# Which of the films that contain zirconium has the wanted electron affinity

We have 12 films that contain zirconium. We want one whose electron affinity is 5.301 eV, give or take 0.090 eV. Candidates are calculated one by one with PBEsol in VASP.

We start from known values. Earlier calculations give the band gap listed here for each candidate.

| candidate | crystal structure | film | band gap (eV) |
|---|---|---|---|
| Zr3Si3H2N6F4(010) | – | 7 Å, H at the surface | 2.5 |
| ZrZnO3(11-20) | R3c | 7.9 Å | 3.2 |
| ZrO2(010) | Pca2_1 | 15.2 Å | 3.4 |
| Zr3Hf3Se4O8(001) | – | 8 Å, Se at the surface | 1.5 |
| SrZrO3(001) | Pnma | 5.8 Å | 3.4 |
| ZrHfS4(010) | P2_1/m | 5.6 Å | 0.7 |
| ZrSnS4(110) | Imma | 7.7 Å | 0.9 |
| ZrHfSe4(100) | I-4m2 | 5.3 Å | 0.8 |
| ZrHfO4(100) | Cmmm | 13.7 Å | 3.6 |
| ZrCoBi(110) | half-Heusler | 4.3 Å | 0.2 |
| ZrSe2(100) | P2_1/c | 19.2 Å | 0.2 |
| CaSc2ZrO6(010) | P2_1/c | 10.3 Å | 3.1 |

For films that contain zirconium, earlier results link band gap and electron affinity. Where the band gap is larger, the electron affinity is mostly smaller. That steers the search.

We begin with Zr3Hf3Se4O8(001). It gives 4.971 eV.

A smaller band gap should bring the value up. So we try ZrSnS4(110), at 0.9 eV. The result is 5.298 eV.

That is the crystal we wanted. It took two runs.